Calculations with PET-OMAD-S, run in UPET, were set up to find the pressure at which the volume per atom of ZrAl3 (I4/mmm) reached 16.41 Å³, give or take 0.07 Å³. Only a fixed set of settings was available for the simulations: 0, 2.5, 5 and 7.5 GPa.

Starting at 0 GPa, the calculation returned 17.05 Å³. The value so far was too high. Since pressure lowers the volume per atom, the next run used 5 GPa, which gave 16.26 Å³. Since 0 GPa and 5 GPa bracketed the target, 2.5 GPa was tried next and gave 16.62 Å³. The search ended without a match. Between 2.5 GPa and 5 GPa, adjacent in the list of settings, the result passed through 16.41 Å³, but neither run was close enough. The nearer result belonged to 5 GPa, at 16.26 Å³. Drawing a straight line between the two suggested the target would be reached at roughly 4.0 GPa.